## Finding the strain along [110] under uniaxial stress that gives RuSi (CsCl type) a chosen transverse strain

For RuSi (CsCl type), we need the strain along [110] under uniaxial stress at which its transverse strain comes to 0.582 % within 0.050 %. We find it with PBE runs in Quantum ESPRESSO. Any run has to use one of -1.5, -0.75, +0.75 and +1.5 %.

Starting at +1.5 %, the calculation yields -0.513 %. It is known that a crystal that is stretched in one direction usually shrinks across it. As the current value is too low, the search moves to +0.75 % and obtains -0.265 %. From a straight line through the two latest results, the target should lie near -1.81 %. The closest setting, -1.5 %, gives 0.562 %. That is close enough to the target of 0.582 %, and the search stops here.